The density of Ba2TiSnO6 (P4/mmm) is to reach 6.75 g/cm³, within 0.01 g/cm³, by a suitable choice of biaxial strain in the (100) plane. Calculations with rigid-ion Morse in LAMMPS find it. The search is restricted to -2.4, -1.6, -0.8 and 0 %, since no other settings can be run.

At 0 %, the first run gives 6.64 g/cm³.

With the value too low and given that stretching a crystal usually lowers its density, the search moves to −0.8 %. Result: 6.69 g/cm³.

The last two runs, joined by a straight line, meet the target at about −1.76 %. At −1.6 %, the nearest setting, the result is 6.75 g/cm³.

The result meets the target 6.75 g/cm³ within the tolerance, so no further run is needed.

The following table summarizes every run described above, in order.

<table>
<tr><th>strain (%)</th><th>density (g/cm³)</th></tr>
<tr><td>0</td><td>6.64</td></tr>
<tr><td>−0.8</td><td>6.69</td></tr>
<tr><td>−1.6</td><td>6.75</td></tr>
</table>